Locating the wanted maximum gap near the Fermi level among silicon-doped crystals

Among 9 silicon-doped crystals, the workflow seeks one with a maximum gap near the Fermi level within 0.10 eV of 1.85 eV, calculating the maximum gap near the Fermi level with r2SCAN+rVV10 in the unnamed code for one candidate at a time. The table lists the distance to the site's neighbours for each candidate, taken from earlier calculations.

```
candidate   crystal structure                      defect  mean distance to neighbours (Å)
LiNbO3                    R3c  Si-doped, cell of 40 atoms                            1.810
ZnAg2GeTe4                I-4  Si-doped, cell of 32 atoms                            2.538
Y2CN2O2              P6_3/mmc  Si-doped, cell of 42 atoms                            1.572
BN                      P-6m2  Si-doped, cell of 48 atoms                            1.921
GeBi2Te4                 R-3m  Si-doped, cell of 28 atoms                            2.993
Cu3PSe4                Pmn2_1  Si-doped, cell of 32 atoms                            2.292
ZnGeO3                    R-3  Si-doped, cell of 40 atoms                            1.803
Al2PbO4                  Ama2  Si-doped, cell of 42 atoms                            1.628
BP                        R3m  Si-doped, cell of 50 atoms                            1.920
```

In earlier results on silicon-doped crystals, distances to the site's neighbours and maximum gaps near the Fermi level mostly move in opposite directions, a larger distance to the site's neighbours going with a smaller maximum gap near the Fermi level. The search relies on this.

The first candidate is Si-doped Y2CN2O2, with a maximum gap near the Fermi level of 2.37 eV. To lower the result, Si-doped ZnGeO3 is tried, with a larger distance to the site's neighbours of 1.803 Å. It gives 3.39 eV. For Si-doped ZnGeO3, the result moved the wrong way despite its distance to the site's neighbours, so the rule of thumb is not exact. The search goes on. Next, with a larger distance to the site's neighbours: Si-doped Cu3PSe4 (2.292 Å), giving 0.40 eV. The linear estimate from the last two results is a distance to the site's neighbours of about 2.055 Å. The closest candidate left is Si-doped BN, at 1.921 Å, which gives 1.83 eV. This is the crystal being looked for. The search ends after four runs.